For SrSn2PbO6 (Amm2), the strain along [010] under uniaxial stress is sought at which the density equals 7.337 g/cm³ to within 0.009 g/cm³. Each run uses PBE in VASP. Calculations are available only at -1.5, 0, +1.5 and +3 %.

The search begins at 0 %, with a result of 7.449 g/cm³. So far the value is too high. The next setting, +1.5 %, is chosen on the side indicated by the fact that stretching a crystal usually lowers its density, and it gives 7.391 g/cm³. A straight line through the last two runs reaches the target at about +2.9 %. The nearest available setting is +3 %, which gives 7.334 g/cm³. With this result inside the tolerance, the search is complete after three runs.